**Finding the thickness of a film with (001) faces that gives SiO2 (P4_32_12) the electron affinity I want**

The question is at which thickness of a film with (001) faces the electron affinity of SiO2 (P4_32_12) reaches 4.534 eV, within 0.002 eV, and LDA calculations in VASP are used to find it. Keep in mind that the available settings are limited to 5.2, 8.6, 12 and 15.5 Å.

The search begins at 15.5 Å, which gives 4.407 eV.

The first run used the setting at the very end of the range, and its result was too low, so the search continued with the settings on the only side left, beginning with 12 Å. It gave 4.456 eV.

Since the value moved the right way but fell short, 5.2 Å comes next and gives 4.540 eV.

The target lies between the results at 5.2 Å and 12 Å, so the next run is at 8.6 Å, in between, and it gives 4.535 eV.

The result is within the tolerance, which ends the search after four runs.